Goal: a band gap of 2.84 eV, to within 0.10 eV. The candidates are 12 crystals that contain gallium. r2SCAN+rVV10 calculations in VASP are run for one at a time. Each crystal structure was first relaxed with PBE, then used in these calculations. The table lists the known mean atomic mass of each candidate:

| candidate | structure | mean atomic mass (u) |
|---|---|---|
| ScAl2GaN4 | Pm | 28.08 |
| YGa2N3 | P-3m1 | 45.06 |
| LuAlGa2S6 | R3 | 53.38 |
| GaInBi2 | P3m1 | 150.63 |
| GaAl3N4 | Pmm2 | 25.84 |
| Y2GaN3 | P3m1 | 48.26 |
| Ga5Sb3As2 | R3m | 86.37 |
| AlGa2SbAs2 | Cm | 73.01 |
| AlGa3InN5 | R3m | 42.10 |
| GaIn2As3 | I-4m2 | 87.35 |
| Ga3In2As5 | R3m | 81.34 |
| GaIn3Sb4 | Cm | 112.65 |

For crystals that contain gallium, earlier results help. When the mean atomic mass is higher, the band gap is mostly smaller. The choice follows this trend.

The search begins with AlGa3InN5. It gives 1.11 eV. Too low. We move to a lower mean atomic mass and pick GaAl3N4 (25.84 u). The result is 2.85 eV. That is close enough to 2.84 eV. The search ends after two runs.